**Looking through crystals that contain aluminium for the right Debye temperature**

Here is how I searched 11 crystals that contain aluminium for a Debye temperature of 364 K, to within 20 K. Each candidate was calculated separately with PET-MAD-S 1.6+D3(BJ) in UPET. These are the candidates, each with its known mean atomic mass:

```
candidate   structure  mean atomic mass (u)
AlGaAg2Se4        I-4                    79
Al2CS            P3m1                    25
AlGaInSb3        P3m1                    96
Al6Sb2As3P       Pmm2                    55
Al3Ga3WO12         R3                    35
Al10SbAsP8         Pm                    36
Al2Ga2InN5         Cm                    38
Y4AlGa3N8          Pm                    44
ScAl2InN4        R-3m                    34
AlGa2As3         P3m1                    65
AlCuSeS            Cc                    50
```

From what we already know about crystals that contain aluminium, a lower Debye temperature usually comes with a higher mean atomic mass. That guided the next pick. First up was AlGaInSb3, at 229 K. Too low. Next I took AlGaAg2Se4, whose mean atomic mass is lower (79 u), and got 206 K. The result for AlGaAg2Se4 moved away from the target, against the rule of thumb, so the mean atomic mass clearly isn't all that counts. I carried on with the search. As the last result was too low, the search moved to a lower mean atomic mass and took Al6Sb2As3P (55 u), giving 358 K. So this one fits, and I did not need to look further.